**Finding the strain along a shortest lattice vector under uniaxial stress at which Mo2SeS3 (single layer) reaches a target effective electron mass**

Here the task is to find which strain along a shortest lattice vector under uniaxial stress gives Mo2SeS3 (single layer) an effective electron mass of 0.48 mₑ, within 0.01 mₑ, and PBEsol calculations in SIESTA do the work. Now, runs can be done at -1.5, -0.75, 0, +0.75 and +1.5 %, but not at any other setting.

Our opening run at 0 % yields 0.54 mₑ. We're too high, and we need a second point to see the trend, so we run at -0.75 %. The result is 0.57 mₑ. A straight line through the last two runs reaches the target at about +1.50 %. The nearest setting we can use is +1.5 %, and it gives 0.49 mₑ. That result is within the tolerance, and the search ends.